### Search for a target elastic constant C11 among crystals that contain aluminium

This section searches 12 crystals that contain aluminium for a crystal with an elastic constant C11 of 245.5 GPa, allowing a deviation of 9.0 GPa. Calculations with MACE-MPA-0 in MACE 0.3.16 are carried out for one candidate after another.

For each candidate, the formation energy has already been calculated. These values are given in the table that follows.

```
candidate    structure  formation energy (eV/atom)
ScAlO3             R3c                       −3.39
Ti4AlCdC2        P-6m2                       −0.67
Zn2AlInO5     P6_3/mmc                       −2.04
Al2Ga5As5P2        R3m                       −0.41
AlB2Sb2As         P3m1                        0.15
MgAlGa3CdO8        R3m                       −2.23
Al3Ga3In2N8        P-4                       −0.69
Al4As2PN           R3m                       −0.50
AlCoNiCu          P4mm                       −0.13
TaAlO4        I4_1/amd                       −3.00
Al5PtW2         P4/mmm                       −0.15
TaAlAgIr         F-43m                       −0.22
```

Earlier results for crystals that contain aluminium indicate that the formation energy and the elastic constant C11 mostly move in opposite directions. Candidates with a higher formation energy are therefore expected to have a lower elastic constant C11.

1. The search begins with TaAlAgIr, and the calculation gives 161.2 GPa.
2. This is too low, so the next candidate should have a lower formation energy: Al3Ga3In2N8, with −0.69 eV/atom. It gives 241.4 GPa.

That result is within the tolerance, so this is the crystal that was sought.